I wanted to find the thickness of a hydrogen-capped film with (11-20) faces at which SiGe (P-6m2) has an ionisation energy of 4.526 eV (tolerance 0.030 eV), so I ran CP2K with PBE at several settings. The crystal structures I started from were relaxed with r2SCAN. Any run I do has to be at one of 5.9, 7.8, 9.8 and 11.7 Å, as no other settings are possible.

I began with 9.8 Å, which gave 4.640 eV. The value was above the target. Since a single run doesn't show the direction, I made a second one at 7.8 Å, which gave 4.811 eV.

That moved away from the target. I switched to 11.7 Å, on the other side, and got 4.521 eV. This meets the target of 4.526 eV within the tolerance, and I ended the search after three runs.